Which of 10 single layers has an effective hole mass of 3.927 mₑ, to within 0.100 mₑ? Each candidate is calculated in turn with PBE+D3 in CP2K. Before these calculations, the structures had been relaxed using PBE+D3(BJ). The band gap of each candidate, known from earlier calculations, is listed below.

```
candidate,band gap (eV)
SnS2,1.55
GaAgBr4,1.43
Sb2Se3,0.80
BiSb3Te6,0.82
CaBiS2F,0.72
In2SeS,1.75
GaSe,2.02
GeP,1.68
SiS2,3.26
Hg2GeO4,2.46
```

The choice is guided by earlier results for single layers: in these, the effective hole mass is mostly larger where the band gap is larger.

BiSb3Te6 is tried first and gives 0.246 mₑ.

Too low, so Hg2GeO4 is chosen next for its larger band gap of 2.46 eV. Its result is 6.127 mₑ.

On a linear estimate, the target corresponds to a band gap near 1.85 eV. Among the remaining crystals In2SeS is closest, at 1.75 eV, and its result is 3.958 mₑ.

In2SeS meets the target with 3.958 mₑ, after three runs.